The task for Mg3Zn2O5 (I4/mmm) is to find the pressure that brings its volume per atom to 9.51 Å³, within 0.05 Å³, using PBE calculations in ABINIT 10.8.3. Runs can be done at 0, 5, 10 and 20 GPa only.

First run at 20 GPa: 8.88 Å³.

Result too low at this point. It is known that pressure lowers the volume per atom. Following that, 5 GPa was tried and gave 9.54 Å³. That is within tolerance, so the search stops here.